For Ti3Pt3SiGe2 (I-4m2), we want to find the biaxial strain in the (001) plane at which the density comes to 9.52 g/cm³, within 0.02 g/cm³. We answer this with calculations using PET-OMAD-S in UPET. We cannot choose any setting we like here. The only ones we can run are 0, +1.5, +3 and +4.5 %.

We begin at 0 %. This first run gives 9.77 g/cm³. Let us use what we know from physics. The current value is too high, and stretching a crystal usually lowers its density. That points us toward +1.5 %, and the calculation gives 9.65 g/cm³.

If we draw a straight line through the last two results, it meets the target at roughly +3.1 %. We take the closest available setting, +3 %, and get 9.52 g/cm³. This is within the tolerance, so we stop. In total the search needed three runs.